The aim is to set the biaxial strain in the (001) plane so that ZrO2 (Pca2_1) reaches a minimum direct gap of 4.473 eV, to within 0.010 eV. Calculations with r2SCAN+rVV10 in VASP 6.6.1 are used for this. The geometries come from an earlier relaxation with PBEsol. Only a fixed set of settings is allowed: -3, -2, -1 and 0 %.

Run one, at 0 %, returns 4.517 eV. The first setting was the outermost one available. Its value was too high. So the remaining choices all lie on one side. We try −1 % next and obtain 4.467 eV.

That lies within the tolerance. The search is complete after two runs. If the runs are interpolated, exactly 4.473 eV falls at about −0.88 %.